### Picking a crystal by effective electron mass among crystals of space group Pm

Using SIESTA with AM05, candidates from 12 crystals of space group Pm are calculated one by one until the effective electron mass matches 0.23 mₑ within 0.03 mₑ.

For each candidate, the band gap was obtained in earlier calculations. The values are collected here.

| candidate | band gap (eV) |
|---|---|
| CsTl3Pb4Br12 | 2.661 |
| MgZn5Cd2O8 | 0.620 |
| ZnBe3SO3 | 1.738 |
| Hf2SiGe3N8 | 1.863 |
| Mg3Zn5O8 | 1.432 |
| SiGe2Sn3N8 | 0.911 |
| MgZn6CdO8 | 0.826 |
| AlGa3In4N8 | 0.517 |
| Cs2GeSnCl6 | 3.230 |
| SiGePb2O8 | 0.299 |
| MgZn3Te2SeS | 1.131 |
| Mg2Zn2Te2SeS | 1.280 |

Earlier results for crystals of space group Pm show that those with a larger band gap mostly have a larger effective electron mass, and this guides the choice.

As a first candidate, MgZn3Te2SeS gives 0.13 mₑ.

Since the result is too low, we pick a crystal with a larger band gap, namely Mg2Zn2Te2SeS (1.280 eV), and get 0.16 mₑ.

Too low. A larger band gap is needed, so Mg3Zn5O8 (1.432 eV) is next, giving 0.23 mₑ.

This crystal matches the target of 0.23 mₑ within the tolerance, so it is the one we were looking for.